# A target Young's modulus among crystals of space group P6/mmm

We search 15 crystals of space group P6/mmm for one with a Young's modulus of 227 GPa, within 10 GPa. One candidate at a time is calculated with SevenNet-l3i5 in SevenNet. From earlier calculations, the mean nearest-neighbour distance of every candidate is already known:

```
candidate	mean nearest-neighbour distance (Å)
TiCo6Si6	2.352
ZrRu3B2	2.310
ZrIr3B2	2.363
TiAl6Co6	2.458
WO3	1.933
MgFeB4	1.932
Ni3Sn2Sb	2.652
InNi3Sn2	2.634
LaCo3Si2	2.468
HfB2	2.051
TiB2	1.962
SrHfCu10	2.549
LaFe3Si2	2.484
AgRu3Si2	2.535
YCo3NiB	2.256
```

Among crystals of space group P6/mmm, a larger mean nearest-neighbour distance mostly goes with a lower Young's modulus, as earlier results show. We use this to choose among the candidates.

1. Starting with TiB2, we obtain 436 GPa.
2. The result is above the target. The next choice is a crystal with a larger mean nearest-neighbour distance: LaCo3Si2, at 2.468 Å. It gives 173 GPa.
3. Linear estimate: a mean nearest-neighbour distance of about 2.364 Å. Nearest candidate left: ZrIr3B2, with 2.363 Å. Result: 211 GPa.
4. From the last two results, a straight line points to a mean nearest-neighbour distance near 2.319 Å. ZrRu3B2 is nearest among those left, with 2.310 Å, and gives 228 GPa.

The value is within the tolerance. This crystal is therefore the one sought, and the search ends after four runs.